The question is which of 16 crystals of space group Imm2 has a density of 2.90 g/cm³, within 0.30 g/cm³. The density is calculated with PBE in VASP, one candidate at a time.

The following table gives each candidate with its mean atomic mass, known beforehand.

| candidate | mean atomic mass (u) |
|---|---|
| SrZrAl2O6 | 33 |
| VNiPd | 72 |
| TaMoN2 | 76 |
| Zn2HgTe3 | 119 |
| Al2Ga3AsP4 | 46 |
| ZnCd2TeSe2 | 96 |
| Mg2BeO3 | 18 |
| Ga2Sb3As2P3 | 75 |
| Al3PN2 | 23 |
| ZrTi2GeO8 | 32 |
| InAu2Sb3 | 146 |
| Hf2CoPt2Si4 | 102 |
| GeAs2Te3S | 91 |
| HfTi2SnO8 | 43 |
| Ga5Sb2As3 | 82 |
| ScAlGaN3 | 31 |

Earlier results cover crystals of space group Imm2. Within this group, the density is mostly higher when the mean atomic mass is higher. This trend guides the next choice. The first candidate is TaMoN2. Its density comes out as 11.97 g/cm³. The last result is too high. A crystal with a lower mean atomic mass is next. This is Mg2BeO3, with a mean atomic mass of 18 u. It gives 2.84 g/cm³. The tolerance is met. This crystal is the result of the search.